Here we search for the biaxial strain in the (0001) plane that gives Si4SnC5 (R3m) a mean nearest-neighbour distance of 1.9135 Å, to within 0.0009 Å. The calculations are done with PBEsol, using VASP. It helps to know from the start that runs are possible only at -1.5, 0, +1.5 and +3 % and at no setting in between.

The search starts at 0 %, where the result is 1.9019 Å.

At this point the result is too low. Here a basic fact helps us: stretching a crystal usually moves its atoms apart. Following it, we choose +1.5 % for the next run and obtain 1.9079 Å.

A straight line through the last two runs reaches the target at about +2.9 %. The nearest setting available is +3 %, and it gives 1.9134 Å.

We have reached 1.9135 Å within the tolerance, and the search ends here.